**The biaxial strain in the (001) plane at which PaYO4 (I4_1/amd) reaches a desired band gap**

At which biaxial strain in the (001) plane does the band gap of PaYO4 (I4_1/amd) reach 2.94 eV, within 0.02 eV? Calculations with PBEsol in VASP answer this. Each candidate setting must come from this list: 0, +1.5, +3 and +4.5 %.

A first calculation at 0 % yields 2.98 eV.

The search starts at an extreme setting, and the value there is too high. That leaves only one direction to go. Setting +1.5 % comes next and yields 2.88 eV. The search ends without a match. Settings 0 % and +1.5 % sit next to each other and their results enclose the target of 2.94 eV, but each falls outside the tolerance. The best available is 0 %, giving 2.98 eV. Interpolating linearly between the two puts the target at roughly +0.6 %.